For CaCd2P2 (P-3m1), the aim is to find the biaxial strain in the (0001) plane at which the volume per atom comes to 20.85 Å³, within 0.05 Å³, using LDA calculations in GPAW. Within this work, runs are possible at -1.2, 0, +1.2 and +2.4 % and at no other settings.

First, +1.2 % is tried, giving 21.20 Å³. It is known that stretching a crystal usually gives it more volume. With the present value too high, the next run therefore uses 0 %, which yields 20.87 Å³. The tolerance is satisfied at this point, which concludes the search.